Question: at what biaxial strain in the (001) plane is the volume per atom of SiGe (zinc blende) equal to 23.483 Å³, within 0.030 Å³? Method: GFN1-xTB calculations with tblite. Keep in mind that runs can be done at -0.75, 0, +0.75 and +1.5 % and nowhere in between.

Start with 0 %: the result is 23.148 Å³. The value is too low. Since stretching a crystal usually gives it more volume, the next setting to try is +1.5 %, which gives 23.490 Å³. That is close enough to the target of 23.483 Å³, and we are done after two runs.